**Pressure required for a target lattice parameter a in Zr4HfO10 (R-3m)**

The aim was a lattice parameter a of 3.6132 Å for Zr4HfO10 (R-3m), with a tolerance of 0.0020 Å, reached by varying the pressure. All runs were done in VASP 6.6.1 at the PBE level. Runs were available for 0, 3, 6 and 9 GPa, and only for these.

The first run, at 3 GPa, gave 3.5979 Å. The result up to this point was too low, and pressure usually shortens the lattice parameters. The search accordingly moved to 0 GPa, where the value was 3.6126 Å. This lay close enough to 3.6132 Å, and the search was ended after two runs.